The question is which of 15 crystals that contain aluminium has a longitudinal speed of sound of 4.769 km/s, within 0.200 km/s. It is answered by calculating the longitudinal speed of sound of the candidates one by one, with PET-OMAD-S in UPET 0.3.1. The following table lists the mean atomic mass of each candidate, which is already known.

| candidate | mean atomic mass (u) |
|---|---|
| Hf2AlRu3 (P-3m1) | 114.53 |
| Al3GaIn2N6 (Cm) | 38.70 |
| ScAl2GaN4 (R-3m) | 28.08 |
| GaAlSb2 (P-4m2) | 85.06 |
| AlIn5As6 (Cm) | 87.55 |
| Al3In3AsP5 (Cm) | 54.60 |
| AlBP2 (R3m) | 24.93 |
| YAlIn2N4 (Pm) | 50.19 |
| AlGa2In3As6 (C222) | 80.03 |
| AlP (NiAs type) | 28.98 |
| AlIn5AsP5 (P1) | 69.24 |
| AlGaCdS4 (I-4) | 48.19 |
| Al3Ga3Sb2P4 (Cm) | 54.79 |
| Al2In3As5 (Imm2) | 77.30 |
| Al2GaSb2P (P3m1) | 66.36 |

In earlier results for crystals that contain aluminium, crystals with a higher mean atomic mass mostly showed a lower longitudinal speed of sound. Candidates are therefore picked with this trend in mind. The first candidate is AlIn5As6, for which a longitudinal speed of sound of 4.106 km/s is obtained. The value is too low. The next candidate is therefore Al2In3As5, whose mean atomic mass of 77.30 u is lower, and 4.390 km/s is found for it. A linear estimate from the last two results gives a mean atomic mass of about 63.62 u for the target. Among those left, Al2GaSb2P is nearest with 66.36 u. It gives 4.772 km/s. The crystal that was sought has thus been found.